A sequence of runs with SevenNet-0 in SevenNet is carried out to identify the biaxial strain in the (100) plane at which the volume per atom of TiTaMo2 (Imm2) equals 16.524 Å³ within 0.020 Å³. The settings considered here are restricted to 0, +1, +2 and +3 %.

Starting at +1 %, the calculation gives 16.630 Å³. It is known that stretching a crystal usually gives it more volume. With the current value too high, the calculation was therefore repeated at 0 %, which yielded 16.517 Å³.

This lies within the tolerance, and the search was concluded after two runs. Interpolated between the calculated points, exactly 16.524 Å³ would be obtained at approximately +0.06 %.